**Dependence of the band gap of SiGe3 (P6_3mc) on biaxial strain in the (0001) plane**

The task is to locate the biaxial strain in the (0001) plane for which the band gap of SiGe3 (P6_3mc) equals 0.80 eV, with a tolerance of 0.01 eV. All runs use HSEsol in VASP 6.6.1. Before these calculations, all structures had been relaxed using PBEsol. Because the runs were restricted to -2.4, -1.6, -0.8 and 0 %, intermediate settings are not considered here.

For the first run, at 0 %, the value obtained is 0.83 eV. Because the opening run at the extreme end of the range already produced a value above the target, the search could move in one direction only. At -1.6 % the result was 0.73 eV. A straight line through the last two runs reaches the target at about -0.48 %. The nearest available setting is -0.8 %, which gives 0.80 eV. Since the target of 0.80 eV is met within the tolerance, the search stops here.